For Mn6GaInC2 (P4/mmm), I look for the biaxial strain in the (001) plane at which the volume per atom comes to 11.2 Å³, within 0.1 Å³, using PBE in GPAW 26.7.0. I can run the calculations at -3, -1.5, 0, +1.5 and +3 % and at no other settings.

Starting at 0 %, I get a value of 11.7 Å³.

The value so far is too high. Since stretching a crystal usually gives it more volume, I move to -3 %, which gives 11.2 Å³.

That is within the tolerance, and the search stops here.